Selection of a crystal with a given bulk modulus from crystals that contain scandium

Among 12 crystals that contain scandium, a crystal with a bulk modulus of 177 GPa (tolerance 5 GPa) is sought. Candidates are calculated one after the other with PET-OMat-S using UPET 0.3.1. In the following table, the formation energy known from earlier calculations is shown for each candidate.

```
candidate   structure  formation energy (eV/atom)
CaScGa8          C2/m                       -0.28
Sc2Nb2AgAu        P-1                       -0.13
Sc3Al2GaN6       P3m1                       -1.35
Y2ScInN4         C2/m                       -1.29
Sc4AlInN6          C2                       -1.41
ScZnSi          P-6m2                       -0.51
YSc4N5           Immm                       -1.90
ScGaAu         P6_3mc                       -0.74
ScAlInBP4          Cm                       -0.31
ScS         rock salt                       -1.87
ScAl5N6          P3m1                       -1.45
Y3Sc2AlN6        P3m1                       -1.64
```

For crystals that contain scandium, a lower bulk modulus has mostly been found together with a higher formation energy in earlier results, and candidates are chosen on this basis.

The search is begun with Sc3Al2GaN6, for which 154 GPa is obtained. The value falls short of the target. Next, Y3Sc2AlN6 is chosen for its lower formation energy (-1.64 eV/atom), and 173 GPa is obtained. The search is ended here, since this crystal is the one sought. It was found after two runs.